**Finding the biaxial strain in the (0001) plane that gives GaAlAs2 (R3m) a target mean nearest-neighbour distance**

At which biaxial strain in the (0001) plane does the mean nearest-neighbour distance of GaAlAs2 (R3m) reach 2.4896 Å, within 0.0002 Å? Calculations with PBE in VASP answer this. Calculations are available only at the following settings: -1, 0, +1 and +2 %.

The first run, at 0 %, gives 2.4837 Å. The value so far is too low. Since stretching a crystal usually moves its atoms apart, the next run moves to +2 %, which gives 2.4900 Å.

The results at 0 % and +2 % enclose the target. A run at +1 % gives 2.4889 Å. Between the neighbouring settings +1 % and +2 % the result passes the target value of 2.4896 Å, but neither lies within the tolerance. The best available setting is +2 %, which gives 2.4900 Å. Interpolating linearly puts the target at about +1.6 %.